At which pressure does the density of La2AlRuO6 (P4/mmm) come to 7.51 g/cm³, within 0.02 g/cm³? This is found out here by a series of calculations with MACE-MPA-0, carried out in MACE. The choice of settings is limited, since a run can be set up only at 0, 4, 8 and 16 GPa.

First, the calculation is run at 0 GPa, giving 7.01 g/cm³.

So far the result is too low. It is known that pressure raises the density. Accordingly, 4 GPa is tried next, and 7.14 g/cm³ is obtained.

The next setting is found with a straight line through the last two runs, which meets the target at about 15.4 GPa. At 16 GPa, the nearest setting available, a value of 7.50 g/cm³ is obtained.

The difference from the target, 7.51 g/cm³, is now within the tolerance, so the search can be ended.

The runs are collected in the following table in the order in which they were carried out.

```
pressure (GPa)  density (g/cm³)
0                          7.01
4                          7.14
16                         7.50
```